Finding the pressure at which Ti3AlN (Pm-3m) reaches a target maximum zone-centre phonon frequency without LO shift

We look for the pressure at which Ti3AlN (Pm-3m) has a maximum zone-centre phonon frequency without LO shift of 657.3 cm⁻¹. A difference of 2.0 cm⁻¹ is allowed. The runs use PBEsol in Quantum ESPRESSO. The available settings are 0, 1.5, 3 and 6 GPa. Runs at any other setting are not possible.

The first setting is 0 GPa. It gives 648.4 cm⁻¹. The first run already sat at an end of the range and came out too low. So the search can only move in one direction. We try 3 GPa next. It gives 668.4 cm⁻¹. A straight line through the last two runs reaches the target at about 1.3 GPa. The nearest available setting is 1.5 GPa. It gives 658.5 cm⁻¹. This meets the target. The search is over after three runs.